## The maximum zone-centre phonon frequency without LO shift of Y2BiO2 (I4/mmm) as a function of biaxial strain in the (001) plane

We look for the biaxial strain in the (001) plane at which the maximum zone-centre phonon frequency without LO shift of Y2BiO2 (I4/mmm) reaches 540.0 cm⁻¹, within 2.0 cm⁻¹, using PET-OMAD-S in UPET. The available settings are -0.75, 0, +0.75 and +1.5 %, and runs are limited to these.

At 0 %, the first result is 531.8 cm⁻¹. Since the result falls short and a single run cannot show the direction, we probe −0.75 %. The result is 540.6 cm⁻¹. The target of 540.0 cm⁻¹ is thus met within the tolerance after two runs.